The task is to find, among 9 crystals that contain aluminium, a crystal with an effective electron mass of 0.341 mₑ to within 0.010 mₑ. Each candidate is calculated in turn with PBE in VASP.

Values of the band gap from earlier calculations are available for all candidates and appear in the table that follows.

| candidate | band gap (eV) |
|---|---|
| Al4Sb2AsP (P-42m) | 0.65 |
| AlBiO3 (P6_3/mmc) | 1.39 |
| RbAlGeO4 (P6_3) | 3.74 |
| Sc3AlGa2B2N8 (C2) | 2.44 |
| AlGa4N5 (I-4m2) | 1.94 |
| Al4InN5 (R3m) | 1.27 |
| Al4GaP5 (R3m) | 1.57 |
| Li2Al2TeSe3 (C2) | 2.63 |
| AlGa4In3O12 (P-3m1) | 1.61 |

The choice of candidates was guided by earlier results for crystals that contain aluminium, in which a larger band gap mostly came with a larger effective electron mass. The first calculation, for AlBiO3, yields 0.268 mₑ. The result is below the target, so Al4GaP5, with a larger band gap of 1.57 eV, is calculated next and gives 0.344 mₑ. This is the crystal that was sought, and the search ends here.